Target: a minimum direct gap of 0.57 eV, with a tolerance of 0.10 eV, from a pool of 14 crystals of space group P-6m2. We calculate candidates one by one with PBE in the unnamed plane-wave code. For each candidate, the formation energy is already known from earlier calculations, as listed here.

| candidate | formation energy (eV/atom) |
|---|---|
| ScGaIn2O6 | -2.078 |
| MgSc2PbO6 | -2.349 |
| Zn2BrCl3 | -0.870 |
| Ca2BrCl3 | -2.212 |
| GaInCu2O4 | -1.160 |
| La2ScGaO6 | -3.012 |
| CaZnO2 | -2.013 |
| AuBiS2 | -0.189 |
| Mn2BiCl | 0.126 |
| Y2ScAlO6 | -3.375 |
| Li2GaInO4 | -1.656 |
| Ba3BiP | -0.796 |
| Mn2AsCl | -0.249 |
| AlGaIn2O6 | -1.958 |

In earlier results for crystals of space group P-6m2, the minimum direct gap was mostly smaller where the formation energy was higher. This tells us which candidate to try next.

Starting with Zn2BrCl3, we get 0.79 eV.

That is too high, so the next pick has a higher formation energy: Ba3BiP, at -0.796 eV/atom. It gives 0.52 eV.

The search stops with this crystal, since it is the one we were looking for.